The aim is to locate the biaxial strain in the (0001) plane for which the in-plane stress of Zr5Al2C3 (R-3m) comes to 1.422 GPa within 0.300 GPa, using PET-MAD-S 1.6 in UPET. Runs are only possible at -1, -0.5, +0.5 and +1 %, so the answer has to come from one of those settings.

At +1 %, the first result is 2.900 GPa. The value so far is too high, and since more stretching needs more tensile stress, the next setting to try is -0.5 %, which gives -1.597 GPa. Following a linear estimate based on the last two runs, the target lies near +0.51 %. The nearest available choice, +0.5 %, gives 1.575 GPa. That is within the tolerance of the target, so the search stops here.